# Searching crystals of space group P4/m that contain oxygen for a given lattice parameter a

The goal: among 12 crystals of space group P4/m that contain oxygen, find a lattice parameter a of 5.543 Å. Within 0.020 Å is fine. The lattice parameter a comes from PBE, run in VASP, candidate by candidate.

Here's the mean atomic mass of each candidate. That part is known already.

```
candidate    mean atomic mass (u)
Li2TaPO6                       32
Li2TaSbO6                      41
Na2TaNbO6                      42
Sr2ZrHfO6                      54
Sr2TiSnO6                      44
Sr2ZrSnO6                      48
Li2TaAsO6                      37
Li2BiSbO6                      44
Sr2HfSnO6                      57
Li2TaVO6                       34
Sr4Zr3SnO12                    47
Sr2HfTiO6                      50
```

Earlier results on crystals of space group P4/m that contain oxygen tell us something. Mean atomic masses and lattice parameters a mostly rise together there. A higher mean atomic mass points to a larger lattice parameter a. That guides the search. First candidate: Sr4Zr3SnO12. Result: 5.803 Å. Above target. Next is Li2TaAsO6, whose mean atomic mass is lower, at 37 u. We get 5.214 Å. The value is too low, so we move to a higher mean atomic mass. We take Sr2TiSnO6 (44 u) and get 5.652 Å. From the last two points, a straight line gives a mean atomic mass of roughly 42 u. Na2TaNbO6 is closest among the rest, at 42 u. We get 5.542 Å. That matches 5.543 Å. This is the one. It took four runs.